Using SevenNet-l3i5 in SevenNet, I went through 11 crystals that contain aluminium one at a time to find one with a formation energy of -2.1991 eV/atom, allowing 0.1000 eV/atom.

I started from the mean nearest-neighbour distance values that earlier calculations had produced for the candidates:

| candidate | mean nearest-neighbour distance (Å) |
|---|---|
| Al5Ga7C3 (P1) | 2.08 |
| TiAlNiRu (P4mm) | 2.59 |
| AlInMo6 (Pm-3) | 2.53 |
| AlGaIn2O6 (Cm) | 1.89 |
| AlGaAg2As2I2 (C2) | 2.53 |
| Al2CuIr (Cmmm) | 2.56 |
| Sc3Al4GaO12 (R3) | 1.92 |
| LaNb2AlO8 (C2) | 1.94 |
| AlGa3Ag4S8 (C2) | 2.37 |
| AlGaO3 (R-3c) | 1.86 |
| Al2CO (P-6m2) | 2.00 |

Earlier results for crystals that contain aluminium showed that those with a larger mean nearest-neighbour distance mostly had a higher formation energy, so I used that to guide the choice. The search began with Al2CuIr, for which I got -0.4950 eV/atom. Too high, so I moved to a smaller mean nearest-neighbour distance and tried Al2CO, whose mean nearest-neighbour distance is 2.00 Å. The result was -1.2276 eV/atom. Since the value was too high, I went for AlGaO3, with a smaller mean nearest-neighbour distance of 1.86 Å. It came out at -2.3276 eV/atom. Joining the last two results with a straight line gave about 1.88 Å for the mean nearest-neighbour distance needed. I picked AlGaIn2O6 (1.89 Å), the nearest one left, and got -1.9950 eV/atom. No untried candidate had a mean nearest-neighbour distance between 1.86 Å and 1.89 Å, which is where the results and the search rule placed the crystal we were after. I closed the search at that point. The closest value came from AlGaO3, at -2.3276 eV/atom.